## Adjusting the share of As replaced by P until AlGaIn2As4 (Cm) has the wanted lattice parameter c

I search for the share of As replaced by P that gives AlGaIn2As4 (Cm) a lattice parameter c of 7.14 Å, within 0.01 Å. The runs use PET-OMAD-S in UPET. I can run the calculations at 0, 25, 75 and 100 % and at no other settings.

Starting at 75 %, I get a value of 7.01 Å.

Too low so far, and one point does not show which way to move. A second run at 25 % gives 7.13 Å. This meets the target 7.14 Å within the tolerance, so no further runs are needed.